## Finding the strain along [010] under uniaxial stress at which Al3As2P (Cmc2_1) reaches a wanted minimum direct gap

Using VASP 6.6.1 with PBEsol, we search for the strain along [010] under uniaxial stress at which the minimum direct gap of Al3As2P (Cmc2_1) equals 1.59 eV, allowing 0.02 eV. Runs can be performed at -1.5, 0, +1.5 and +3 %, but not at any intermediate setting.

We start at 0 %, which gives 1.90 eV. That is above the target. A second run, at +3 %, gives 1.58 eV and shows the direction. This lies within the tolerance, which completes the search.